For VHI (P6_3/mmc), we looked for the pressure at which the density of states near the Fermi level was 1.147 states/eV per atom, give or take 0.010 states/eV per atom. We ran LDA in VASP 6.6.1 at one setting after another. We did not relax the structures in this step. They had already been relaxed with PBE. We could only run calculations at 0, 2, 4 and 6 GPa, so we limited the search to these settings.

As a starting point we chose 4 GPa. The result was 1.109 states/eV per atom. The value was below the target, but a single run did not show the direction to move in. We tried 2 GPa next and got 1.173 states/eV per atom. We had run out of settings to try. The two neighbouring settings 2 GPa and 4 GPa bracketed the target of 1.147 states/eV per atom, yet both missed the tolerance. Of the two, 2 GPa came closer, giving 1.173 states/eV per atom. A linear estimate between them put the target at roughly 2.8 GPa.